Which of 11 crystals that contain aluminium has an estimated Vickers hardness of 6.1 GPa, within 0.2 GPa? The estimated Vickers hardness is calculated for one candidate at a time. The calculations use PET-OMat-S+D3(BJ) in UPET 0.3.1.

The table below shows the formation energy for each candidate. These values come from earlier calculations.

| candidate | structure | formation energy (eV/atom) |
|---|---|---|
| AlGa7As6P2 | R3 | −0.218 |
| AlGaIn2Sb4 | P-4m2 | −0.039 |
| GaAlN2 | P3m1 | −1.080 |
| InAlSb2 | P3m1 | −0.026 |
| Al2GaAs3 | Cc | −0.368 |
| Al2InSbAs2 | I-4m2 | −0.194 |
| AlGa2In3Sb6 | P3m1 | −0.031 |
| Al5As2P3 | I-4m2 | −0.506 |
| Al4Sb2AsP | I-42m | −0.231 |
| Al3In3SbAs3P2 | P31m | −0.246 |
| Al3In2SbAs4 | R3m | −0.212 |

Earlier results for crystals that contain aluminium show a trend. Those with a higher formation energy mostly have a lower estimated Vickers hardness. This guides the choice.

Start with AlGaIn2Sb4. The calculation gives 3.2 GPa. The value is too low. The next crystal, Al3In3SbAs3P2, has a lower formation energy: −0.246 eV/atom. It gives 4.6 GPa. Draw a straight line through the last two results. It reaches the target near a formation energy of −0.468 eV/atom. The closest remaining candidate is Al5As2P3, with −0.506 eV/atom. Its result is 6.6 GPa. Use a straight line through the two latest results. It suggests a formation energy of about −0.441 eV/atom. The nearest candidate left is Al2GaAs3, at −0.368 eV/atom. It gives 6.0 GPa. The search ends here. This crystal is the one sought.